We want the biaxial strain in the (001) plane at which CsOs2O6 (Fd-3m) has a density of 8.057 g/cm³, give or take 0.030 g/cm³, and find it with PBEsol in GPAW 26.7.0. Any answer must be taken from the settings that can actually be run, which are -3, -1.5, 0, +1.5 and +3 %.

At 0 %, the first value obtained is 7.827 g/cm³. As stretching a crystal usually lowers its density, and the result so far is too low, -1.5 % is tried next. It yields 7.974 g/cm³.

On a straight line through the two most recent points, the target would be met at about -2.3 %. The closest available setting, -3 %, gives 8.127 g/cm³. Since -3 % and -1.5 % are next to each other among the settings and the target of 8.057 g/cm³ lies between their results, there is nothing further to try. Neither is within the tolerance. The nearer result is 8.127 g/cm³, for -3 %, and a straight line between the two reaches the target at about -2.3 %.